Calculations with PET-OMAD-S in UPET are used to find at which biaxial strain in the (11-20) plane the density of ZnCdTeSe (P3m1) comes to 5.54 g/cm³, within 0.01 g/cm³. Only the settings 0, +0.75, +1.5 and +2.25 % can be used.

The first run, at 0 %, gives 5.69 g/cm³. So far the value is too high. We know that stretching a crystal usually lowers its density. The search therefore moves to +1.5 % and obtains 5.59 g/cm³. A straight line through the last two runs reaches the target at about +2.25 %. The nearest available setting is +2.25 %. It gives 5.54 g/cm³. At +2.25 %, the result of 5.54 g/cm³ lies within tolerance of the target. The search ends here.